Of 12 crystals that contain indium, one is sought whose minimum optical phonon frequency comes to 46 cm⁻¹, within 2 cm⁻¹. Each candidate is calculated in turn with PET-OMat-S in UPET.

The table gives the bulk modulus of the candidates, known from earlier calculations.

| candidate | structure | bulk modulus (GPa) |
|---|---|---|
| Al4In4P3N5 | Pm | 105.1 |
| Al2InAs2N | Imm2 | 80.6 |
| Al6InN7 | R-3m | 245.5 |
| Y2Sc2InN5 | Cm | 163.4 |
| In2CoCu | Heusler | 101.3 |
| InB4P5 | Cm | 123.4 |
| InBiTe2 | R-3m | 24.8 |
| AlInCoCu | P4mm | 112.8 |
| Na2InTl | F-43m | 16.4 |
| Y5InN6 | C2/m | 149.5 |
| In2FeCu4W | R-3m | 131.7 |
| In2AsP | P3m1 | 51.8 |

For crystals that contain indium, earlier results link a higher bulk modulus to a higher minimum optical phonon frequency in most cases. The choice of the next candidate follows this trend. The first candidate is Y5InN6, with a minimum optical phonon frequency of 85 cm⁻¹. The result is too high. A crystal with a lower bulk modulus follows, In2AsP at 51.8 GPa, and gives 46 cm⁻¹. This is the crystal that was looked for, and the search stops here.